The aim is to find the strain along [1-100] under uniaxial stress at which the mean nearest-neighbour distance of Al2Ga5As5P2 (R3m) reaches 2.4347 Å, within 0.0007 Å. This is determined by calculations with GFN1-xTB in tblite. Of all conceivable settings, runs are possible only at -1.5, 0, +1.5 and +3 %.

Starting at +3 % gave 2.4476 Å. It is known that stretching a crystal usually moves its atoms apart. Because the current value is too high, +1.5 % was chosen next, and it yielded 2.4453 Å. The last step went in the right direction but not far enough, so the next run was made further on, at 0 %. It gave 2.4431 Å. Since the target was approached but not reached, the setting was taken further to −1.5 %, where 2.4344 Å was obtained. The required value of 2.4347 Å is reproduced within the tolerance. No further settings were tried.